**The band gap of MgO (rock salt) as a function of the isotropic strain**

The target is a band gap of 4.3 eV for MgO (rock salt), with a tolerance of 0.1 eV. The setting to be varied is the isotropic strain. All runs use LDA in the unnamed plane-wave code. Calculations are available only at the following settings: -3, -2.5, -2, -1.5, -1, 0, +0.5, +1, +1.5, +2 and +2.5 %.

A first calculation at +1 % yields 4.7 eV. The value is too high, but one run gives no direction. A further run at −1 % is needed. It yields 5.3 eV. Drawing a straight line through the last two points, we expect the target near +2.33 %. The run at +2.5 %, the nearest setting, gives 4.3 eV. That value falls within the tolerance, and the search stops here.

The table gives every run from the steps above. Rows follow the order of calculation.

```
strain (%),band gap (eV)
1,4.7
-1,5.3
2.5,4.3
```